The aim is to find the share of Si replaced by Ge at which Pd3PtSi4 (Cmc2_1) has a volume per atom of 15.5 Å³, within 0.1 Å³. Each run is a PET-OMat-S calculation in UPET. Only the settings 0, 25, 50, 87.5 and 100 % are available for runs.

Run 1, at 100 %: 16.7 Å³. The value from the first run, taken at a range limit, exceeds the target. The search continues on the one open side with 50 %, which gives 15.9 Å³.

A straight line through the last two runs reaches the target at about 25 %. The nearest available setting is 25 %, which gives 15.5 Å³. That meets the target of 15.5 Å³. Search complete.